Here we search among 16 films with (100) faces that contain silicon for one with a work function of 4.9 eV, within 0.1 eV. Each candidate is calculated in turn with r2SCAN in VASP.

The table below gives the mean nearest-neighbour distance for each candidate, as obtained in earlier calculations.

```json
[
  {"candidate": "NiRuSiGe(100)", "crystal structure": "P2_1", "film": "14.0 Å", "mean nearest-neighbour distance (Å)": 2.389},
  {"candidate": "TiNbSi3Ge(100)", "crystal structure": "C2", "film": "6.3 Å", "mean nearest-neighbour distance (Å)": 2.559},
  {"candidate": "Cd3Os4Si3(100)", "crystal structure": "C2/m", "film": "14.0 Å", "mean nearest-neighbour distance (Å)": 2.509},
  {"candidate": "W2MoSi6(100)", "crystal structure": "Fmmm", "film": "4.5 Å", "mean nearest-neighbour distance (Å)": 2.531},
  {"candidate": "SiC(100)", "crystal structure": "Pmma", "film": "7.5 Å", "mean nearest-neighbour distance (Å)": 1.761},
  {"candidate": "TiCoSiGe(100)", "crystal structure": "Pmn2_1", "film": "5.7 Å", "mean nearest-neighbour distance (Å)": 2.377},
  {"candidate": "TiSi(100)", "crystal structure": "Cmmm", "film": "5.4 Å", "mean nearest-neighbour distance (Å)": 2.647},
  {"candidate": "PtRuSiGe(100)", "crystal structure": "P2_1", "film": "9.6 Å", "mean nearest-neighbour distance (Å)": 2.479},
  {"candidate": "Ti2SiGe(100)", "crystal structure": "C2/m", "film": "8.7 Å", "mean nearest-neighbour distance (Å)": 2.625},
  {"candidate": "Ti2PdPtSi2(100)", "crystal structure": "Pmn2_1", "film": "7.6 Å", "mean nearest-neighbour distance (Å)": 2.453},
  {"candidate": "NiIrSi2(100)", "crystal structure": "Pmn2_1", "film": "5.2 Å", "mean nearest-neighbour distance (Å)": 2.288},
  {"candidate": "ZrIr2MoSi2(100)", "crystal structure": "Pmn2_1", "film": "3.8 Å", "mean nearest-neighbour distance (Å)": 2.471},
  {"candidate": "TaSiAs(100)", "crystal structure": "P4/nmm", "film": "10.4 Å", "mean nearest-neighbour distance (Å)": 2.575},
  {"candidate": "NbWSi4(100)", "crystal structure": "Cmmm", "film": "6.9 Å", "mean nearest-neighbour distance (Å)": 2.563},
  {"candidate": "Ti2NiIrSi2(100)", "crystal structure": "Pmn2_1", "film": "3.7 Å", "mean nearest-neighbour distance (Å)": 2.401},
  {"candidate": "Si7C(100)", "crystal structure": "C2/m", "film": "7.5 Å", "mean nearest-neighbour distance (Å)": 2.056}
]
```

Among films with (100) faces that contain silicon, a larger mean nearest-neighbour distance has mostly gone together with a smaller work function in earlier results. This helps us decide which candidate to try.

For the first candidate, PtRuSiGe(100), the calculation gives 4.6 eV. Too low, so we move to a smaller mean nearest-neighbour distance and try NiIrSi2(100) (2.288 Å). Its result is 4.9 eV. With this result inside the tolerance, the search has found its crystal after two runs.